Looking among gold-doped crystals for a given substitution energy

The question is which of 8 gold-doped crystals has a substitution energy of 0.8 eV, within 0.1 eV. We calculate the substitution energy one candidate at a time, with r2SCAN in VASP.

The following table lists the distance to the site's neighbours for each candidate, taken from earlier calculations.

| candidate | crystal structure | defect | mean distance to neighbours (Å) |
|---|---|---|---|
| Ti2Pd | I4/mmm | Au-doped, cell of 27 atoms | 2.760 |
| MgZn6Te2Se5 | R3m | Au-doped, cell of 42 atoms | 2.676 |
| CoNiSi4 | P4/mmm | Au-doped, cell of 24 atoms | 2.484 |
| ZrAg | P4/nmm | Au-doped, cell of 32 atoms | 3.129 |
| Ta2Si | I4/mcm | Au-doped, cell of 24 atoms | 2.680 |
| CaMg3 | Fm-3m | Au-doped, cell of 32 atoms | 3.016 |
| Al2O3 | R-3c | Au-doped, cell of 40 atoms | 2.133 |
| ZnCu2SiSe4 | I-4 | Au-doped, cell of 32 atoms | 2.553 |

For gold-doped crystals, earlier results suggest that where the distance to the site's neighbours is larger, the substitution energy is mostly lower. That points us toward the next candidate.

The first candidate is Au-doped CaMg3, and its substitution energy comes out as -0.8 eV. Too low. The next candidate, Au-doped Ta2Si, has a smaller distance to the site's neighbours of 2.680 Å and gives 2.1 eV. If we draw a straight line through the last two results, the target falls at a distance to the site's neighbours of roughly 2.831 Å. The closest candidate left is Au-doped Ti2Pd, at 2.760 Å, which yields 0.4 eV. Here the search comes to an end, and without a result. What the computations and the guiding rule tell us is that the distance to the site's neighbours of the wanted crystal lies between 2.680 Å and 2.760 Å. None of the candidates still untried sits in that range. For reference, the closest we got was 0.4 eV, for Au-doped Ti2Pd, across three runs in total.